Target: a mean nearest-neighbour distance of 1.9918 Å, within 0.0300 Å, among 13 crystals of three elements. Method: revPBE in Quantum ESPRESSO, one candidate per run.

The table gives the known mean atomic mass of all candidates.

| candidate | structure | mean atomic mass (u) |
|---|---|---|
| ScGaO3 | R3c | 32.54 |
| LuMn4Al8 | I4/mmm | 46.97 |
| ZrHfC2 | P4/mmm | 73.43 |
| ZnAl2O4 | spinel | 26.19 |
| VAlB4 | Pmmm | 20.19 |
| Si2GeC | P-4m2 | 35.20 |
| CdAl2O4 | spinel | 32.91 |
| Zn2AlPd | F-43m | 66.04 |
| SrMgS2 | R-3m | 44.01 |
| HfNbC2 | P4/mmm | 73.85 |
| CaSnO3 | cubic perovskite | 41.36 |
| B2AsN | P-4m2 | 27.64 |
| NdRh3C | Pm-3m | 93.00 |

For crystals of three elements, earlier results suggest that the mean atomic mass and the mean nearest-neighbour distance mostly rise together. Candidates with a higher mean atomic mass are therefore expected to have a larger mean nearest-neighbour distance. Starting with B2AsN, the calculated mean nearest-neighbour distance is 1.7922 Å. The result lies below the target, which points to a higher mean atomic mass. The next candidate is CaSnO3, with 41.36 u, and it gives 2.2110 Å. Assuming a linear relation through the last two results, the target corresponds to a mean atomic mass of about 34.18 u. The remaining candidate closest to this is Si2GeC, with a mean atomic mass of 35.20 u, and it yields 2.0874 Å. The straight line through the two latest results reaches the target at a mean atomic mass near 30.44 u, so ScGaO3, at 32.54 u the nearest remaining choice, is calculated next. It gives 1.9846 Å. The result matches the target of 1.9918 Å within the tolerance, and this crystal is the one sought. The search ends after four runs.